**Screening crystals of four elements for a target maximum zone-centre phonon frequency without LO shift**

To find a crystal among 13 crystals of four elements whose maximum zone-centre phonon frequency without LO shift equals 544 cm⁻¹ within 10 cm⁻¹, we calculated the maximum zone-centre phonon frequency without LO shift candidate by candidate using r2SCAN+D4 in the unnamed code.

Earlier calculations provide the mean nearest-neighbour distance for each candidate, and these values are collected in the following table.

| candidate | mean nearest-neighbour distance (Å) |
|---|---|
| MgGaInO4 (Imma) | 2.015 |
| Al4Te2SeS (P3m1) | 2.518 |
| Na2TlAgO2 (I4mm) | 2.152 |
| AlAgSiS4 (I-4) | 2.207 |
| Al4GaAsP4 (R3m) | 2.369 |
| GaIn2Sb2P (P3m1) | 2.609 |
| AlGa3As2P2 (Cm) | 2.378 |
| Ga4TeSe2S (P3m1) | 2.452 |
| SrBiIO2 (Cmcm) | 2.533 |
| AgBiAsI (R3m) | 2.887 |
| KNa2AgO2 (I4mm) | 2.200 |
| CuBC4N4 (P-43m) | 1.271 |
| KMg2InS4 (I-42m) | 2.531 |

For crystals of four elements, a larger mean nearest-neighbour distance has mostly been found alongside a lower maximum zone-centre phonon frequency without LO shift in earlier results, which informed the order in which candidates were examined. For the first candidate, AlAgSiS4, we obtain a maximum zone-centre phonon frequency without LO shift of 528 cm⁻¹. As the value lies below the target, the search continued with KNa2AgO2, which has a smaller mean nearest-neighbour distance of 2.200 Å and gives 539 cm⁻¹. With agreement within the tolerance, this crystal is the one sought, found after two runs.